The strain along [001] under uniaxial stress required for a given volume per atom of Mg2PN3 (Cmc2_1)

This entry determines the strain along [001] under uniaxial stress at which Mg2PN3 (Cmc2_1) attains a volume per atom of 10.860 Å³, within a tolerance of 0.008 Å³. The calculations use PBEsol and were run in Quantum ESPRESSO. Calculations can be performed only at the following settings: -0.75, 0, +0.75 and +1.5 %.

The initial run is made at +0.75 %. It gives 10.880 Å³. The value obtained so far is too high. Since stretching a crystal usually gives it more volume, the next run is made at 0 %, which gives 10.842 Å³. For the neighbouring settings 0 % and +0.75 %, the results lie on either side of the target of 10.860 Å³. Neither is close enough to it. A linear estimate puts the target at about +0.36 %, and the closest of the available settings is 0 %, which gives 10.842 Å³.